Using GPAW 26.7.0 with PBE, we search for the biaxial strain in its plane that brings the ionisation energy of SnP2S6 (single layer) to 6.40 eV within 0.01 eV. Calculations are available only at 0, +1, +2 and +4 %.

The first run, at +2 %, gives 6.45 eV. This is too high, and one run does not show which direction lowers it. A second run at +1 % gives 6.40 eV. This lies within the tolerance, and the search ends after two runs.